Which of 16 crystals that contain boron has a band gap of 0.816 eV, within 0.200 eV? To answer this, I calculated the band gap of one candidate after another with G0W0@PBEsol in VASP 6.6.1. All calculations used structures that had previously been relaxed with r2SCAN.

For all candidates, the mean atomic mass is known beforehand. The values are listed below.

```
candidate           mean atomic mass (u)
AlBPN (P3m1)                        20.7
AgSiBO4 (I-4)                       30.1
GaBN2 (P-4m2)                       27.1
BAs (R-3m)                          42.9
AlInBAs3 (Cm)                       62.9
GaBAs2 (P-4m2)                      57.6
InBN2 (P-4m2)                       38.4
AlBP2 (Pmn2_1)                      24.9
AlInBP3 (Cm)                        40.9
BPO4 (I-4)                          17.6
AgSnBO4 (I-4)                       43.1
Al3B3SbP2N3 (P31m)                  28.3
AgGeBO4 (I-4)                       36.5
VBO4 (I-4)                          21.0
Ga2InBN4 (P3m1)                     40.1
BP (R-3m)                           20.9
```

In earlier results for crystals that contain boron, the ones whose mean atomic mass is higher mostly have a band gap that is smaller. This trend, which I apply only within crystals that contain boron, guided the choice. The band gap of VBO4, the first candidate, is 5.309 eV. To bring the result down, I turned to AgSnBO4, which has a higher mean atomic mass of 43.1 u. Its result is 2.426 eV. A straight line through the last two results puts the target at a mean atomic mass of about 55.4 u. Of the remaining candidates, GaBAs2 comes nearest (57.6 u), and it gives 1.041 eV. From a linear estimate based on the last two results, the target corresponds to a mean atomic mass near 60.0 u. The closest remaining candidate is AlInBAs3, with 62.9 u. Its result is 0.900 eV. This crystal is therefore the one I was looking for.